A band gap of 0.9 eV, to within 0.1 eV, is sought among 8 crystals of space group P2/m. Each candidate in turn is calculated with PBE+D3(BJ) in CP2K 2026.2. The following table lists the formation energy of the candidates, drawn from calculations carried out earlier.

```
candidate    formation energy (eV/atom)
GaCuI4                           -0.596
GaCuBr4                          -0.812
LiBiH4O4                         -1.169
NaMgHBr2                         -1.222
GeSnSe4                          -0.228
AuBiH4O4                         -0.815
InAg7O4                          -0.081
LiInBi8Te14                      -0.316
```

Previous work on crystals of space group P2/m shows that a higher formation energy usually goes with a smaller band gap. Within crystals of space group P2/m, this serves as a guide when choosing which candidate to calculate.

Beginning with GaCuI4, the result is 0.0 eV. Since the result falls short of the target, AuBiH4O4 is chosen next for its lower formation energy of -0.815 eV/atom. Its value is 2.1 eV. Joining the last two results by a straight line gives a formation energy of about -0.690 eV/atom for the target. GaCuBr4, with -0.812 eV/atom, is the closest of those remaining and gives 0.3 eV. Summary of the unsuccessful search: according to the rule used and the results to date, the required formation energy lies between -0.815 eV/atom and -0.812 eV/atom. No candidate left untried falls in that range. Closest value: 0.3 eV, obtained for GaCuBr4.